### Matching a target effective hole mass within a set of crystals that contain molybdenum

We want to find which of 11 crystals that contain molybdenum has an effective hole mass of 1.09 mₑ, within 0.02 mₑ. We calculate the effective hole mass for one candidate at a time with PBE in GPAW 26.7.0. The crystal structures come from an earlier relaxation with PBE+D3(BJ). The following table shows the minimum direct gap of the candidates, which earlier calculations provide.

\begin{tabular}{lrr}
\hline
candidate & structure & minimum direct gap (eV) \\
\hline
WMoTeSe3 & P2/m & 0.995 \\
MoSeS & P-6m2 & 0.839 \\
WMoSe4 & P-3m1 & 1.283 \\
WMo3S8 & P-6m2 & 1.559 \\
Mo2TeSe3 & Pmc2\_1 & 0.940 \\
Mo2TeSe3 & P3m1 & 1.079 \\
WMoS4 & P-6m2 & 1.528 \\
WMoO4 & Cm & 1.358 \\
MoS2 & P6\_3/mmc & 1.685 \\
WMo3S8 & Pmm2 & 1.411 \\
WMoTeSe3 & Pmc2\_1 & 1.003 \\
\hline
\end{tabular}

The choice follows a trend from earlier results. In crystals that contain molybdenum, the effective hole mass is mostly smaller when the minimum direct gap is larger. For the first candidate, WMoS4, we obtain 0.68 mₑ. To raise the result, we look for a crystal with a smaller minimum direct gap. WMoTeSe3 (Pmc2_1), at 1.003 eV, gives 1.03 mₑ. From a linear estimate based on the last two results, we expect the target near a minimum direct gap of 0.913 eV. The nearest remaining candidate is Mo2TeSe3 (Pmc2_1), at 0.940 eV, which yields 1.08 mₑ. The search stops here, after three runs, because this crystal meets the target closely enough.